# Films that contain oxygen screened for a target ionisation energy

Using the unnamed code with r2SCAN+D3(BJ)-ATM, the ionisation energy was computed candidate by candidate to find which of 14 films that contain oxygen comes to 7.0 eV within 0.2 eV.

Listed below is the mean nearest-neighbour distance for each candidate, as known from earlier calculations.

```
candidate      crystal structure    film  mean nearest-neighbour distance (Å)
RbBrO3(11-20)                R3m  12.3 Å                               1.9170
ZrO2(110)                 P2_1/c   7.3 Å                               2.0234
SiGeN2O(001)                P2_1   9.6 Å                               1.6912
HfO2(100)               P4_2/nmc   9.0 Å                               2.0496
ThGeO4(001)               I4_1/a   5.7 Å                               1.8571
LaScO3(001)                 Pnma   8.5 Å                               2.1174
Ta2O5(010)                  Cmmm  19.5 Å                               1.9271
SiGeO4(100)                 Cmmm   6.1 Å                               1.7341
Mg4VO5(001)                 I4/m   8.5 Å                               2.0825
K2O(110)            antifluorite   4.5 Å                               2.5619
CuScO2(11-20)               R-3m   8.0 Å                               1.8722
BaZrO3(100)               I4/mcm  11.9 Å                               2.1582
Ba2ZrO4(100)              I4/mmm   6.3 Å                               2.2330
Bi2SeO6(110)                Ccce   5.3 Å                               1.8621
```

Since, for films that contain oxygen, a larger mean nearest-neighbour distance has mostly been found together with a lower ionisation energy, this trend served as a guide for the choice.

1. Calculation starts with Bi2SeO6(110), which gives 6.5 eV.
2. Since the value falls short, a candidate with a smaller mean nearest-neighbour distance comes next. That is ThGeO4(001) (1.8571 Å), which gives 6.9 eV.

The search thus ends with this crystal, which meets the target within the tolerance.